# Biaxial strain in the (010) plane as a control parameter for the in-plane stress of K4BrCl3 (Pmmm)

For K4BrCl3 (Pmmm), the biaxial strain in the (010) plane required to bring the in-plane stress to -1.4 GPa, within 0.1 GPa, was established by a series of LDA calculations with VASP 6.6.1. The search is limited to the values -2.4, -1.2, +1.2 and +2.4 %, at which calculations can be performed.

A value of 0.6 GPa resulted from the initial run at +1.2 %. The value obtained so far was too high. Since more stretching needs more tensile stress, the search moved to -2.4 %, which gave -1.4 GPa. Agreement within the tolerance was thereby reached after two runs, and the search was ended.